The pressure is to be found at which TiAl6Ru3 (Amm2) has a lattice parameter b of 4.28 Å, within 0.01 Å. Calculations are done with r2SCAN in the unnamed code. Calculations are possible at 0, 5, 10 and 20 GPa and at no other setting.

At 0 GPa, the first result is 4.35 Å. The value so far is too high. Since pressure usually shortens the lattice parameters, 5 GPa was run next. It gave 4.32 Å. A straight line through the two latest results meets the target at about 11.7 GPa. The setting 10 GPa is taken as nearest and gives 4.28 Å. The target of 4.28 Å is met within the tolerance. The search is complete after three runs.